Searching among crystals that contain arsenic for a crystal with a chosen band gap

The aim is to find which of 13 crystals that contain arsenic has a band gap of 1.234 eV, within 0.060 eV, calculating one candidate at a time with G0W0@PBEsol in VASP. Relaxation of the structures had been done with r2SCAN before this step.

The mean atomic mass is already known for each candidate and is listed below.

| candidate | mean atomic mass (u) |
|---|---|
| AlInAs2 (P-4m2) | 73 |
| Al2In2AsP3 (Amm2) | 56 |
| AlInSbAs (Pmm2) | 85 |
| Al3SbAs2 (Cm) | 59 |
| GaBAs2 (P-4m2) | 58 |
| CaBe2As2 (P-3m1) | 42 |
| Al4AsP3 (Pm) | 34 |
| Ga2In2AsP3 (Amm2) | 67 |
| GaAlAs2 (R3m) | 62 |
| Al4Bi2SbAs (P-42m) | 90 |
| Al2InAs2P (I-4m2) | 58 |
| Mg4AsCl5 (P-62m) | 35 |
| Al2SbAs (P-4m2) | 63 |

Guiding the choice is a rule from earlier results for crystals that contain arsenic: as mean atomic mass rises, band gap mostly falls.

1. For the first candidate, Al2In2AsP3, the band gap comes out at 1.861 eV.
2. Since the result is too high, Ga2In2AsP3 is chosen next for its higher mean atomic mass of 67 u, and it gives 1.155 eV.
3. From the last two results, a straight line points to a mean atomic mass of about 66 u. Closest to that is Al2SbAs, with 63 u, which gives 1.201 eV.

This crystal is the one that was looked for, and the search ends here.